**Finding the share of Se replaced by S that gives TlSe (I4/mcm) a chosen formation energy**

For TlSe (I4/mcm) we are looking for the share of Se replaced by S that gives a formation energy of −0.3603 eV/atom, with a tolerance of 0.0020 eV/atom. The calculations use r2SCAN in VASP. The settings we can run are 0, 25, 50, 75 and 100 %, and those are the only ones available to us.

First we try 50 %. The result is −0.3464 eV/atom. The value is above the target, and one point doesn't show us the direction. A second run at 25 % gives −0.3591 eV/atom. This is close enough to −0.3603 eV/atom, and we can stop after two runs.